The objective was a band gap of 1.35 eV, within 0.10 eV, from one of 13 crystals that contain gallium. Candidates were calculated one after another in VASP with LDA. The structures were not relaxed in these runs. They had been relaxed earlier with r2SCAN. The mean atomic mass was known for each candidate in advance:

```
candidate   structure  mean atomic mass (u)
GaIn3N4          P3m1                 58.78
AlGaCu2O4        Imm2                 35.97
Ga3AlAs4         Amm2                 66.98
SrGa3Pd          Cmcm                 80.64
Al4GaN5          R-3m                 24.77
Al3GaO6           R-3                 24.67
Ga8Sb7P         F-43m                 90.07
Al5GaP4N2          Cm                 29.71
GaInN2         Pmc2_1                 53.14
Ga2SbP          P-4m2                 73.05
AlGa2Sb2As       P3m1                 80.81
GaIn3O6            R3                 51.02
GaInCdS4         Ama2                 60.74
```

The choice was guided by earlier results for crystals that contain gallium, among which a higher mean atomic mass mostly went with a smaller band gap.

SrGa3Pd was calculated first. Its band gap came out at 0.00 eV. The value was below the target. GaInCdS4 followed, with a lower mean atomic mass of 60.74 u, and yielded 1.07 eV. A straight-line estimate through the two latest results pointed to a mean atomic mass near 55.53 u. Among the candidates left, GaInN2 (53.14 u) was closest. Its result was 0.52 eV. The rule of thumb failed for GaInN2, whose result moved further from the target. The mean atomic mass was clearly not the only influence, and the search proceeded. With the result too low, the search moved to a lower mean atomic mass: AlGaCu2O4 (35.97 u), which gave 1.52 eV. To bring the value down, a higher mean atomic mass was needed. GaIn3O6, at 51.02 u, was calculated and returned 1.37 eV. The requirement was met, and no further crystals were examined.